### Screening crystals of three elements for a set value of mean nearest-neighbour distance

The goal is a crystal with a mean nearest-neighbour distance of 2.11 Å, within 0.03 Å, from among 12 crystals of three elements. Each candidate is computed separately using r2SCAN+rVV10 in VASP 6.6.1. Listed below is the mean atomic mass, already available, for each candidate.

| candidate | mean atomic mass (u) |
|---|---|
| HgPbSe2 (P-4m2) | 141.43 |
| Al2SeO2 (I4/mmm) | 32.99 |
| GaInTe2 (P-6m2) | 109.94 |
| TaNbSi2 (P4/mmm) | 82.51 |
| InBP2 (P-3m1) | 46.89 |
| Na2ClF (P4/mmm) | 25.11 |
| CaTiO3 (R3m) | 27.19 |
| Li2AlAg (Heusler) | 37.18 |
| CoNi4Si10 (I4/mmm) | 38.30 |
| In2PN (P-3m1) | 68.66 |
| RbLi4La (P6/mmm) | 42.02 |
| HgPbSe2 (P-6m2) | 141.43 |

The choice is guided by earlier results for crystals of three elements. In these, a higher mean atomic mass mostly accompanies a larger mean nearest-neighbour distance.

GaInTe2 is calculated first and gives a mean nearest-neighbour distance of 2.68 Å. To bring the value down, a candidate with a lower mean atomic mass is taken: CoNi4Si10, at 38.30 u. The result is 2.30 Å. This is too high, so a crystal with a lower mean atomic mass is next: CaTiO3, with 27.19 u. It gives 2.00 Å. A straight line through the two most recent points reaches the target at a mean atomic mass of roughly 31.26 u. The nearest candidate left is Al2SeO2, at 32.99 u, and its result is 2.12 Å. This is the crystal sought. The search ends after four runs.